**Identifying a crystal of suitable volume per atom among crystals that contain lead**

To find a volume per atom of 32.14 Å³ within 0.50 Å³ among 11 crystals that contain lead, the candidates are calculated one by one with PBE in GPAW 26.7.0.

The mean atomic mass of each candidate is already known and is listed below.

| candidate | mean atomic mass (u) |
|---|---|
| HgPb2Te2Se (I4mm) | 158.19 |
| GePb3O8 (Immm) | 68.52 |
| ScPb2AsO6 (Imm2) | 63.03 |
| ZrSi2Ge4Pb (Pm) | 80.64 |
| ZrAl2PbO6 (R32) | 44.84 |
| PbZrO3 (P4mm) | 69.28 |
| ZrSn2Pb3O9 (Cmm2) | 72.95 |
| Pb2IN (R-3m) | 138.83 |
| GaSnPbH (P3m1) | 99.16 |
| TaFePb2O6 (Fm-3m) | 74.72 |
| CdPbF4 (P4/mmm) | 65.93 |

Within crystals that contain lead, earlier results link a higher mean atomic mass to a larger volume per atom in most cases. The candidates are chosen accordingly.

Starting with ZrSn2Pb3O9, the volume per atom is found to be 14.40 Å³. To raise the value, the next candidate is HgPb2Te2Se, with a higher mean atomic mass of 158.19 u. Its result is 32.00 Å³. The crystal therefore meets the requirement, and no further candidate is examined.